# ZnBeO2 (P3m1): choosing the biaxial strain in the (0001) plane to reach a target minimum direct gap

This section describes a search: at which biaxial strain in the (0001) plane does the minimum direct gap of ZnBeO2 (P3m1) come to 2.06 eV, within 0.01 eV? The calculations were done with WC, using GPAW 26.7.0. We took the structures as relaxed with PBE and did not relax them again. For this question the available settings are -1.5, -0.75, 0, +0.75 and +1.5 %. Intermediate values cannot be run.

We start at 0 % and obtain 2.03 eV. Too low so far. We need a second point to see the trend, and a run at −1.5 % gives 1.97 eV. A linear estimate from the last two runs puts the target near +0.75 %. We run at +0.75 %, the closest setting available, and get 2.06 eV. That is close enough to the target of 2.06 eV, and the search stops after three runs.